This entry determines, by calculations with PET-OMat-S in UPET 0.3.1, the thickness of a film with (11-20) faces that brings the mean nearest-neighbour distance of MoP (WC type) to 2.408 Å within 0.002 Å. Calculations are available at the following settings only: 4.8, 6.4, 8 and 9.6 Å.

At 9.6 Å, the starting point, the result is 2.421 Å. At the extreme setting used first, the value was too high. This leaves only the settings on one side to be tried. The run at 8 Å gives 2.415 Å.

The last step went the right way but not far enough, so the next run is at 6.4 Å, further on. It gives 2.409 Å. The result meets the target within the tolerance, and the search stops here, after three runs.

The runs described above are listed below in the order in which they were carried out.

| thickness (Å) | mean nearest-neighbour distance (Å) |
|---|---|
| 9.6 | 2.421 |
| 8 | 2.415 |
| 6.4 | 2.409 |